A series of PBEsol calculations in GPAW was undertaken to establish the biaxial strain in the (001) plane at which the density of C (diamond) lies within 0.010 g/cm³ of 3.505 g/cm³. The available settings are limited to -2, -1, 0, +1 and +2 %, and calculations at intermediate values are not possible.

The initial run was made at 0 % and produced 3.563 g/cm³. It is established that stretching a crystal usually lowers its density. Given that the value so far is too high, the next setting to examine is +2 %, and its result is 3.443 g/cm³.

On a straight-line estimate through the last two results, the target lies at about +1.0 %. The next run was therefore made at +1 %, the nearest possible setting, and gave 3.502 g/cm³. This lies within the tolerance of the target, and the search is concluded after three runs.